For CdTe (zinc blende), I searched for the biaxial strain in the (001) plane that gives a minimum direct gap of 1.32 eV within 0.01 eV, using calculations with HSE06@PBE in GPAW 26.7.0. All structures were taken from an earlier relaxation with PBEsol. Only 0, +0.5, +1 and +1.5 % could be used as settings in my runs.

The first calculation was at 0 %, and the result was 1.43 eV. I began with the extreme setting, but the value it gave was too high. All remaining settings lay on one side of it. With +1 % I obtained 1.35 eV. The straight line through the two most recent points meets the target at about +1.38 %, so I chose +1.5 % as the nearest possible setting. This gave 1.32 eV. Since this lies within the tolerance, I took it as the final result and stopped.